Screening crystals of space group C2 for a target density

Which of 14 crystals of space group C2 has a density of 4.7 g/cm³ within 0.1 g/cm³? Density is calculated one candidate at a time with PBE in VASP. The candidates with their known mean atomic mass:

| candidate | mean atomic mass (u) |
|---|---|
| AlGa2InB4P8 | 35.77 |
| Cd2S5 | 55.02 |
| BeTe3 | 97.95 |
| SeS | 55.52 |
| MgZn3Te4 | 91.36 |
| As | 74.92 |
| Be3CdSe4 | 56.92 |
| ZnBe3Te4 | 75.35 |
| Al5GaAs6 | 54.51 |
| Na3TlCl4 | 51.89 |
| BaZr2O5 | 49.97 |
| MgCd3Te4 | 108.99 |
| Si5P2 | 28.91 |
| Si2GeO6 | 24.98 |

Earlier results for crystals of space group C2 show that a higher mean atomic mass mostly goes with a higher density. This guides the choice of candidates. Candidate 1 is Na3TlCl4, with a density of 3.2 g/cm³. Below the target, so a higher mean atomic mass is tried next. MgZn3Te4, at 91.36 u, gives 4.9 g/cm³. The result is too high, which points to a lower mean atomic mass. The next candidate is therefore ZnBe3Te4, with a mean atomic mass of 75.35 u, and it gives 5.1 g/cm³. Contrary to the rule of thumb, ZnBe3Te4 moved the result away from the target. Something besides mean atomic mass matters here. The search goes on. Since the value is too high, a candidate with a lower mean atomic mass is chosen, namely Be3CdSe4 (56.92 u). The calculation gives 4.7 g/cm³. This crystal is the one looked for, and the search ends here.